### Selection of a crystal by elastic constant C44 among crystals that contain antimony

This section searches 13 crystals that contain antimony for an elastic constant C44 of 23 GPa, within 1 GPa. Calculations are done individually with the unnamed code, using PBE+D3(BJ). Values of mean nearest-neighbour distance for each candidate, from earlier calculations, are listed below.

| candidate | mean nearest-neighbour distance (Å) |
|---|---|
| Sb2TeSe (P3m1) | 2.9450 |
| BiSbSe2S (R3m) | 2.8105 |
| BiSbTe2S (R3m) | 2.9634 |
| AgSbI4 (P3m1) | 3.0484 |
| BiSbTe3 (R3m) | 3.0623 |
| BiSbS3 (R3m) | 2.7365 |
| BiSbSeS2 (R3m) | 2.7900 |
| BiSbSe3 (R3m) | 2.8645 |
| Bi3SbS6 (R-3m) | 2.7340 |
| Sb2Te3 (R-3m) | 3.0344 |
| SnSb2O6 (R3) | 2.0472 |
| Sb2Te2S (R3m) | 2.8994 |
| AlSbTeSe2 (R3m) | 2.7321 |

Earlier results show that elastic constants C44 of crystals that contain antimony mostly rise with their mean nearest-neighbour distances. The choice of candidates follows this. The search starts with BiSbSe3, which gives 30 GPa. Too high. Moving to a smaller mean nearest-neighbour distance, the next run is Bi3SbS6 (mean nearest-neighbour distance 2.7340 Å), with a result of 23 GPa. Result: Bi3SbS6, with 23 GPa. The target of 23 GPa is met after two runs.